### Searching thorium vacancies for one with the wanted defect formation energy

I went looking among 9 thorium vacancies for one with a defect formation energy of 12.04 eV (tolerance 0.20 eV), running the unnamed code with PBEsol on one candidate after another.

For each candidate, the outward shift of the neighbours is known from calculations done before:

<table>
<tr><th>candidate</th><th>crystal structure</th><th>defect</th><th>mean outward shift of neighbours (Å)</th></tr>
<tr><td>ThCu2</td><td>P6/mmm</td><td>Th vacancy, cell of 35 atoms</td><td>-0.06</td></tr>
<tr><td>Th2Ni17</td><td>P6_3/mmc</td><td>Th vacancy (18-fold site), cell of 37 atoms</td><td>-0.01</td></tr>
<tr><td>ThGa</td><td>Pnma</td><td>Th vacancy (site 2 of 2), cell of 31 atoms</td><td>-0.03</td></tr>
<tr><td>ThGaIr</td><td>P-62m</td><td>Th vacancy, cell of 26 atoms</td><td>-0.02</td></tr>
<tr><td>ThSi2</td><td>I4_1/amd</td><td>Th vacancy, cell of 29 atoms</td><td>-0.04</td></tr>
<tr><td>ThSc3As4</td><td>Pm-3m</td><td>Th vacancy, cell of 31 atoms</td><td>-0.12</td></tr>
<tr><td>ThAlRh</td><td>P-62m</td><td>Th vacancy, cell of 26 atoms</td><td>-0.02</td></tr>
<tr><td>ThNi2</td><td>cubic Laves</td><td>Th vacancy, cell of 23 atoms</td><td>-0.09</td></tr>
<tr><td>Th2SeN2</td><td>I4/mmm</td><td>Th vacancy, cell of 24 atoms</td><td>0.12</td></tr>
</table>

From what we already know about thorium vacancies, a higher defect formation energy usually comes with a larger outward shift of the neighbours. That guided the next pick.

For the Th vacancy in ThNi2, my first calculation, I got -0.89 eV. Too low. Next I took the Th vacancy in Th2SeN2, whose outward shift of the neighbours is larger (0.12 Å), and got 12.06 eV. So this is the crystal I was looking for, and I stopped after two runs.